We search 14 crystals that contain selenium for a Young's modulus of 47.57 GPa, within 1.00 GPa. The calculations use Stillinger-Weber in LAMMPS 22 Jul 2025. One candidate is done at a time.

The table lists the volume per atom of each candidate. The values come from earlier calculations.

| candidate | structure | volume per atom (Å³) |
|---|---|---|
| CdHg4Se5 | Imm2 | 28.1 |
| Hg8Te2Se3S3 | P3m1 | 28.1 |
| Cd5HgSe3S3 | Cm | 26.3 |
| Hg4TeSe2S | Amm2 | 28.6 |
| Zn4TeSeS2 | R3m | 22.9 |
| Hg4Se3S | Cm | 27.3 |
| Zn2Cd2TeSeS2 | P-42_1m | 25.1 |
| Zn3CdTeSe3 | Pmm2 | 25.4 |
| Hg4Te3Se | P-43m | 32.2 |
| Cd6HgTe6Se | Cm | 33.0 |
| Cd4HgSe5 | Cm | 27.8 |
| Zn4TeSe3 | P3m1 | 24.3 |
| HgCdSe2 | Pmn2_1 | 27.9 |
| ZnSe | P6_3mc | 22.8 |

Earlier results for crystals that contain selenium show a trend. Those with a larger volume per atom mostly have a lower Young's modulus. This guides the choice.

The search begins with Cd5HgSe3S3, whose Young's modulus is 83.48 GPa. Too high. Next comes a crystal with a larger volume per atom, Hg4Te3Se (32.2 Å³). Result: 41.01 GPa. The last result is too low. So a crystal with a smaller volume per atom is next: Hg4TeSe2S, with 28.6 Å³. It gives 48.50 GPa. This is the crystal that was sought.